Task: find the biaxial strain in the (10-10) plane at which TaWN2 (P-6m2) has a density of 16.033 g/cm³, within 0.020 g/cm³. The runs use PBEsol in VASP 6.6.1. The choice of setting is limited to -2.25, -1.5, -0.75 and 0 %.

The calculation at 0 % comes first. It gives 15.735 g/cm³. The result is too low. Recall that stretching a crystal usually lowers its density. We therefore try −1.5 % and get 16.047 g/cm³. This is within the tolerance of the target value. We stop here after two runs.